The share of Mo replaced by Cr at which the density of states near the Fermi level of FeCoMo4B4 (P4/m) equals 0.84 states/eV per atom within 0.01 states/eV per atom is sought. Calculations are carried out with PBE in VASP 6.6.1. Calculations can be performed only at 0, 25, 50, 75 and 100 %.

At 0 %, a value of 0.63 states/eV per atom is obtained in the first run. Because the first run was placed at the end of the available range and its value was too low, the search is restricted to the settings on one side. The next run uses 25 %, and 0.72 states/eV per atom is obtained. A straight line through the last two runs reaches the target at about 58 %. The nearest available setting, 50 %, is used next and gives 0.79 states/eV per atom. From a linear estimate based on the last two results, the target is expected near 68 %. The closest setting that can be used is 75 %, where 0.84 states/eV per atom is obtained. This result is accepted as within the tolerance, and the search is concluded.